Using SevenNet-l3i5 in SevenNet, we searched among 10 crystals that contain chromium for one whose shear modulus is 61.61 GPa, allowing a deviation of 3.00 GPa, and calculated the candidates one by one. As a starting point, the mean nearest-neighbour distance of each candidate, obtained in earlier calculations, is given in the table below.

```
candidate          mean nearest-neighbour distance (Å)
TiCrC2 (R-3m)                                   2.0829
CrFeCu2Sb2 (P4mm)                               2.6738
Ti3CrC2N2 (Cmmm)                                2.1033
MnCrAs2 (P-3m1)                                 2.5239
CrMoC2 (R-3m)                                   2.0965
CrFeB2 (I4_1md)                                 1.9560
Cr3FeCoMoB4 (Pm)                                2.0374
Hf2CrN3 (P-3m1)                                 2.1745
TiTa2CrW2 (C2/m)                                2.7089
Cr6FeNi (Pm-3)                                  2.2874
```

Since earlier work on crystals that contain chromium found that a larger mean nearest-neighbour distance usually accompanies a lower shear modulus, the candidates were chosen with this in mind.

For Ti3CrC2N2, the first candidate, the shear modulus turned out to be 148.87 GPa.

This is too high, so we turned next to a crystal with a larger mean nearest-neighbour distance, namely CrFeCu2Sb2, whose mean nearest-neighbour distance is 2.6738 Å. It gave 21.61 GPa.

Drawing a straight line through the two most recent results points to a mean nearest-neighbour distance of roughly 2.4945 Å. Among the candidates left, MnCrAs2 lies closest, at 2.5239 Å, and its calculation returned 50.07 GPa.

That was lower than wanted, so the search continued with Cr6FeNi, which has a smaller mean nearest-neighbour distance at 2.2874 Å. Its result was 68.18 GPa.

No crystal matching the target of 61.61 GPa was found. According to the rule that steered the search and the values computed so far, the wanted crystal would have a mean nearest-neighbour distance somewhere between 2.2874 Å and 2.5239 Å, and the untried candidates all lie outside this window. The result closest to it was Cr6FeNi's, at 68.18 GPa, after four runs in all.